I looked for the strain along [11-20] under uniaxial stress at which SiC (R-3m) has a transverse strain of 0.091 %, allowing 0.020 % either way, using AM05 in SIESTA 5.4.2. The calculations can only be carried out at -1.6, -0.8, +0.8 and +1.6 %, so the answer is limited to these settings.

A first run at +1.6 % gave a value of -0.199 %. It is known that a crystal that is stretched in one direction usually shrinks across it. As the value was too low, the next run used -0.8 %, and the result was 0.100 %. As this is within the tolerance, no further runs were needed. The search took two runs in total.